Calculations with GLLB-SC in GPAW were made for one candidate after another, to find among 10 crystals that contain tin one with an effective hole mass of 0.610 mₑ within 0.050 mₑ. Structural relaxation had been carried out earlier with a different method, r2SCAN. The following table gives the minimum direct gap of the candidates, as found in earlier calculations.

| candidate | structure | minimum direct gap (eV) |
|---|---|---|
| ZnSnN2 | Pna2_1 | 0.9 |
| SiSn3O8 | C2/m | 3.5 |
| Sn4Se3S5 | R3m | 1.5 |
| MgSnTeSe | P3m1 | 0.8 |
| SnS2 | I-42d | 3.6 |
| Si3SnO8 | C2/m | 6.1 |
| Si2Ge2Sn | Cm | 0.8 |
| Ag3SnP7 | P2_1/m | 1.2 |
| Ge4SnTe5 | Cm | 0.8 |
| SnPbO3 | cubic perovskite | 4.6 |

Among crystals that contain tin, a larger minimum direct gap had mostly gone with a larger effective hole mass in earlier results, and the candidates were chosen accordingly.

The first candidate, MgSnTeSe, gave an effective hole mass of 0.184 mₑ. Since the value was below the target, the search moved to a larger minimum direct gap with Ag3SnP7, at 1.2 eV, which gave 0.600 mₑ. This crystal met the tolerance, and the search stopped after two runs.